**Adjustment of strain along [010] under uniaxial stress to reach a chosen Fermi velocity for AlCuAgPt (Pmmm)**

For AlCuAgPt (Pmmm), the strain along [010] under uniaxial stress is sought at which the Fermi velocity comes to 7.28 ×10⁵ m/s, with a tolerance of 0.01 ×10⁵ m/s. Each run uses optB88-vdW as implemented in CP2K. The available runs are restricted to the settings -1.6, -0.8, 0, +0.8 and +1.6 %.

The initial run is made at 0 % and gives 7.21 ×10⁵ m/s.
This is below the target, and a single run does not show in which direction to move. A second run is therefore made at +1.6 %. It gives 7.28 ×10⁵ m/s.
The value is within the tolerance of the target, so the search stops here, after two runs in total.